The task in this entry is to find the biaxial strain in the (001) plane at which the volume per atom of K2Se (antifluorite) comes to 40.06 Å³, with a tolerance of 0.10 Å³. I use PBE in VASP 6.6.1. I can only run calculations at the following settings: 0, +1.2, +2.4 and +3.6 %.

At 0 % the result is 38.81 Å³. Because stretching a crystal usually gives it more volume, a value that is too low tells me which side to search. I choose +2.4 % and obtain 40.11 Å³. This is within the tolerance, so I stop here.